# Finding the biaxial strain in the (0001) plane at which BaHgO2 (R-3m) reaches a given volume per atom

At which biaxial strain in the (0001) plane does the volume per atom of BaHgO2 (R-3m) come to 23.87 Å³, to within 0.02 Å³? We answer this question with SCAN calculations in GPAW. The search is restricted to the settings at which runs can be performed, namely -1.5, -1, -0.5 and 0 %.

The first run, at -1.5 %, gives 23.55 Å³. We know from physics that stretching a crystal usually gives it more volume. With the present value too low, the appropriate next setting is -0.5 %, and the calculation there gives 23.88 Å³.

This agrees with the target within the tolerance, and the search concludes. If the value is taken to vary linearly between the runs, the target of 23.87 Å³ itself corresponds to about -0.530 %.